# Target maximum zone-centre phonon frequency without LO shift in crystals of space group P3m1

The question is which of 9 crystals of space group P3m1 has a maximum zone-centre phonon frequency without LO shift of 248.6 cm⁻¹, within 4.0 cm⁻¹. The maximum zone-centre phonon frequency without LO shift is calculated with PBE+D3(BJ) in VASP 6.6.1, one candidate after the other. The mean atomic mass is already known for each candidate:

| candidate | mean atomic mass (u) |
|---|---|
| Ti2Se3S | 61 |
| GeSn3Se4S4 | 73 |
| Zr2Se3S | 75 |
| Hf2Se3S | 104 |
| TiSeS | 53 |
| Be2BiBr | 77 |
| MgZnAsCl | 50 |
| Zn2SbBr | 83 |
| Mg3BiSb | 81 |

Earlier results for crystals of space group P3m1 show that those with a higher mean atomic mass mostly have a lower maximum zone-centre phonon frequency without LO shift. This guides the choice.

1. The first candidate is GeSn3Se4S4. Its maximum zone-centre phonon frequency without LO shift comes out as 317.6 cm⁻¹.
2. This is too high. So a crystal with a higher mean atomic mass is next: Zn2SbBr, with 83 u. It gives 223.8 cm⁻¹.
3. Linear estimate: a mean atomic mass of about 80 u. Nearest remaining candidate: Mg3BiSb (81 u). Result: 247.6 cm⁻¹.

This crystal meets the target of 248.6 cm⁻¹. The search ends here.